### Search for a target maximum gap near the Fermi level among bromine-doped crystals

Which of 8 bromine-doped crystals has a maximum gap near the Fermi level of 1.26 eV, within 0.10 eV? The maximum gap near the Fermi level is calculated for one candidate at a time with HSE06 in VASP 6.6.1.

Earlier calculations give the following distances to the site's neighbours for the candidates.

| candidate | crystal structure | defect | mean distance to neighbours (Å) |
|---|---|---|---|
| AlAs | zinc blende | Br-doped, cell of 54 atoms | 2.7259 |
| C | diamond | Br-doped, cell of 54 atoms | 1.9370 |
| Li3PO4 | Pmn2_1 | Br-doped, cell of 32 atoms | 2.2598 |
| SiO2 | P6_322 | Br-doped, cell of 36 atoms | 2.4382 |
| BaTe | CsCl type | Br-doped, cell of 32 atoms | 3.7094 |
| Cd4Te3S | Pmm2 | Br-doped, cell of 32 atoms | 2.9639 |
| BeTe | zinc blende | Br-doped, cell of 54 atoms | 2.5311 |
| Ba5Ta4O15 | P-3m1 | Br-doped, cell of 24 atoms | 2.5677 |

In earlier results for bromine-doped crystals, those with a larger distance to the site's neighbours mostly showed a smaller maximum gap near the Fermi level. Candidates are chosen with this in mind.

1. The first calculation, of Br-doped AlAs, yields 2.02 eV.
2. To lower the result, Br-doped Cd4Te3S, with a larger distance to the site's neighbours of 2.9639 Å, is calculated next: 1.24 eV.

It is thus the crystal sought, found after two runs.